Here the search runs over crystals, not settings: 9 crystals of space group Immm, each calculated in turn with MACE-MPA-0 in MACE 0.3.16, until one has a Young's modulus of 41.08 GPa within 10.00 GPa.

The table below lists the volume per atom of every candidate, taken from earlier calculations.

| candidate | volume per atom (Å³) |
|---|---|
| CaS2 | 23.73 |
| AgAuBi2 | 26.39 |
| TaNbRu2O8 | 11.65 |
| Ta2CrC3 | 10.36 |
| Hf2SeN2 | 17.61 |
| HfTiTa2O8 | 11.90 |
| Ca4CdO5 | 13.98 |
| HfTa2C3 | 11.53 |
| Ti2NiSi6 | 15.32 |

Earlier results show a rule for crystals of space group Immm: if the volume per atom is larger, the Young's modulus is mostly lower. The choice follows this rule. The calculation for Ta2CrC3, the first candidate, gives 386.57 GPa. Too high. We pick a crystal with a larger volume per atom, CaS2 (23.73 Å³), and get 44.25 GPa. That is close enough to the target of 41.08 GPa, so this crystal is the answer.